The target is an ionisation energy of 6.554 eV, with a tolerance of 0.100 eV, and the candidates are 11 films with (001) faces. Their ionisation energy is calculated individually with PBEsol in CP2K 2026.2. The crystal structures had previously been relaxed with PBE.

Values of the band gap are available for every candidate from prior calculations. They are given in the table.

```
candidate     crystal structure    film  band gap (eV)
SnSe(001)             rock salt  12.1 Å           0.43
TiO2(001)                  C2/m  12.7 Å           2.45
LuTaO4(001)                P2/c   7.9 Å           3.10
SrMoO4(001)              I4_1/a  12.2 Å           3.64
NaMgAs(001)              P4/nmm  21.6 Å           0.86
Ba2HfO4(001)             I4/mmm  20.3 Å           2.95
RbBiO2(001)                C2/c   7.6 Å           1.94
MgTi2O5(001)               Cmcm   5.1 Å           2.69
ScAlO3(001)                C2/m  11.5 Å           3.29
Na3PSe4(001)            P-42_1c  11.2 Å           1.44
HfO2(001)                  Pbca  15.3 Å           3.71
```

Among films with (001) faces, a larger band gap has mostly gone with a higher ionisation energy in earlier results, and the choice is made accordingly.

For RbBiO2(001), the first candidate, the calculation gives 4.389 eV. Being below the target, the result points to a crystal with a larger band gap. For SrMoO4(001), with 3.64 eV, the calculation gives 7.185 eV. The last two results, connected by a straight line, point to a band gap of about 3.26 eV. The next candidate is therefore ScAlO3(001), whose band gap of 3.29 eV is closest. Its result is 6.523 eV. With this result the search among the crystals is complete, after three runs.